# Adjusting pressure to set the mean nearest-neighbour distance of ZrNi (Cmcm)

For ZrNi (Cmcm), the pressure giving a mean nearest-neighbour distance of 2.5943 Å, within 0.0030 Å, was sought. The runs used PBEsol in VASP 6.6.1. Runs were available for 0, 5, 10 and 15 GPa, and only for these.

A first run was made at 10 GPa. It gave 2.5751 Å.

The value so far was too low. Because pressure usually brings the atoms closer together, the next run used 5 GPa, which gave 2.5939 Å. The search ended here, since the result was within the tolerance.